At which share of As replaced by P does the mean nearest-neighbour distance of AlGa3SbAs3 (Cm) hit 2.47 Å, within 0.01 Å? We find out by running PET-OMAD-S calculations in UPET 0.3.1. The choice is restricted to the settings we can actually run, which are 0, 33.3, 66.7, 83.3 and 100 %.

Starting point: 83.3 %, which gives 2.39 Å. Too low so far. One run is not enough to know which way to go, so a second one at 66.7 % follows, giving 2.40 Å. That moved toward the target but fell short, so we push on to 0 % and get 2.47 Å. That is inside the tolerance, so the search stops here after three runs.

The runs described above are gathered in the following table, listed in the order they were run.

```
share replaced (%)  mean nearest-neighbour distance (Å)
83.3                                               2.39
66.7                                               2.40
0                                                  2.47
```